Target: a density of 4.393 g/cm³ for MgZnO2 (Pm), within 0.040 g/cm³. Setting varied: share of Zn replaced by Cd. Method: MACE-MPA-0 in MACE 0.3.16. The data set covers 0, 33.3, 66.7 and 100 % and no other settings.

The first run, at 100 %, gives 4.820 g/cm³.

The first result, from an end setting, was too high. Settings on one side are all that is left. We try 33.3 % next. The result is 4.389 g/cm³.

This is close enough to 4.393 g/cm³. The search is complete.